# Adjusting biaxial strain in the (0001) plane to set the volume per atom of TaN (WC type)

The question is at which biaxial strain in the (0001) plane the volume per atom of TaN (WC type) equals 11.04 Å³, to within 0.04 Å³. It is answered by MACE-MPA-0 calculations carried out in MACE. Runs are available only at the following settings: -2.4, -1.2, 0, +1.2 and +2.4 %.

At +2.4 %, the calculated value is 11.23 Å³. As stretching a crystal usually gives it more volume, a value that is too high indicates on which side to continue. The next run uses 0 % and yields 10.86 Å³. A straight line through the two most recent results crosses the target at approximately +1.2 %. Calculated at +1.2 %: 11.04 Å³. This meets the target within the tolerance, which concludes the search.